At which pressure does the mean nearest-neighbour distance of ZrHf5N6 (P-6m2) reach 2.232 Å, within 0.003 Å? We answer this with r2SCAN calculations in VASP. The search is limited to 0, 4, 8 and 16 GPa. Runs at other settings are not possible.

At 0 GPa, the first run gives 2.260 Å.

The value so far is too high. Since pressure usually brings the atoms closer together, the next setting is 4 GPa. It gives 2.250 Å.

A straight line through the last two points gives about 11.2 GPa. The nearest available setting is 8 GPa. It yields 2.240 Å.

The change was in the right direction but too small. A run further on, at 16 GPa, gives 2.223 Å.

The search ends without a match. The target of 2.232 Å falls between the results for 8 GPa and 16 GPa, but both miss the tolerance. 8 GPa comes closest, at 2.240 Å. Linear interpolation gives about 11.8 GPa for the target.

The table below lists all runs in the order they were made.

| pressure (GPa) | mean nearest-neighbour distance (Å) |
|---|---|
| 0 | 2.260 |
| 4 | 2.250 |
| 8 | 2.240 |
| 16 | 2.223 |